Among 10 crystals that contain ruthenium, we look for a maximum zone-centre phonon frequency without LO shift of 390.98 cm⁻¹ within 20.00 cm⁻¹, computing each candidate with HSE06 in the unnamed plane-wave code. Before the search starts, we list the mean nearest-neighbour distance of each candidate from earlier calculations.

| candidate | mean nearest-neighbour distance (Å) |
|---|---|
| RuMo2 (I4/mmm) | 2.651 |
| Ba2LaRuO6 (P-1) | 2.148 |
| Nb2CuRu (Cmmm) | 2.742 |
| Sr2ScRuO6 (Fm-3m) | 2.116 |
| TaRuGe (P-6m2) | 2.589 |
| RuO2 (rutile) | 1.910 |
| Al4Co2CuRu (I4/mmm) | 2.443 |
| VRuGe (P-6m2) | 2.518 |
| RuSi (Pnma) | 2.436 |
| Al3Rh2Ru (P4/mmm) | 2.548 |

Among crystals that contain ruthenium, a larger mean nearest-neighbour distance has mostly gone together with a lower maximum zone-centre phonon frequency without LO shift in earlier results, and the search makes use of this.

Candidate one is VRuGe, which yields 298.40 cm⁻¹. Since the result is too low, we go to a smaller mean nearest-neighbour distance: RuSi, at 2.436 Å, gives 440.85 cm⁻¹. The last two results define a line that meets the target at a mean nearest-neighbour distance of roughly 2.465 Å. We choose Al4Co2CuRu, with 2.443 Å, and get 400.49 cm⁻¹. That is within the tolerance, so the search has found its crystal.